# Determination of the biaxial strain in the (10-10) plane at which BaGe3SnO9 (P-6c2) attains a prescribed mean nearest-neighbour distance

Runs at different values of the biaxial strain in the (10-10) plane were performed with MACE-MPA-0 in MACE in order to bring the mean nearest-neighbour distance of BaGe3SnO9 (P-6c2) to 1.862 Å, within 0.001 Å. The settings accessible to the calculations are restricted to 0, +1.2, +2.4 and +3.6 %.

Starting at 0 %, the calculation yields 1.857 Å.

It is known that stretching a crystal usually moves its atoms apart. With the value so far too low, +1.2 % was therefore calculated next, giving 1.862 Å.

This is within the tolerance of the target, 1.862 Å, and the search was ended after two runs.